# Finding the thickness of a film with (001) faces that gives CsI (rock salt) a chosen electron affinity

The question here is at which thickness of a film with (001) faces the electron affinity of CsI (rock salt) reaches 1.476 eV, within 0.006 eV. We answer it with calculations using PBEsol in GPAW 26.7.0. Calculations are available only at the following settings: 3.8, 7.6, 11.5 and 15.3 Å.

At 11.5 Å, the first run gives 1.527 eV. This value is too high. With only one run we cannot tell in which direction to move, so we try 15.3 Å next and get 1.556 eV. Wrong direction. The next run is on the other side, at 7.6 Å, and gives 1.472 eV. That is close enough to the target of 1.476 eV, and the search ends after three runs.